## A target effective hole mass among crystals of space group Imm2

We want a crystal with an effective hole mass of 0.59 mₑ, to within 0.02 mₑ, from a list of 9 crystals of space group Imm2. The calculations, with r2SCAN in the unnamed plane-wave code, go one candidate at a time.

Here is the minimum direct gap for each candidate, as found in earlier calculations.

```
candidate	minimum direct gap (eV)
Al2GaB2As5	0.669
AlGa2SbP2	1.083
HfSiGeSnO8	2.763
AlGaInAs3	0.965
AlGa2N3	2.958
Al3As2P	1.951
AlGa2AsP2	2.160
Ga5As4P	1.198
Mg2ZnCd2S5	2.518
```

Previous results for crystals of space group Imm2 point to a pattern. Those with a larger minimum direct gap tend to have a larger effective hole mass, and this pattern steers the search. Starting with HfSiGeSnO8, we find an effective hole mass of 1.56 mₑ. Too high, so we move to a smaller minimum direct gap. The choice is AlGa2SbP2, whose minimum direct gap is 1.083 eV, and its result is 0.21 mₑ. The result is below the target. Turning to a crystal with a larger minimum direct gap, we pick Al3As2P (1.951 eV) and get 0.30 mₑ. To bring the value up toward the target, we take Mg2ZnCd2S5, with a larger minimum direct gap of 2.518 eV. Its result is 0.60 mₑ. That result lies within the tolerance, which makes this crystal the one being sought. The search ends after four runs.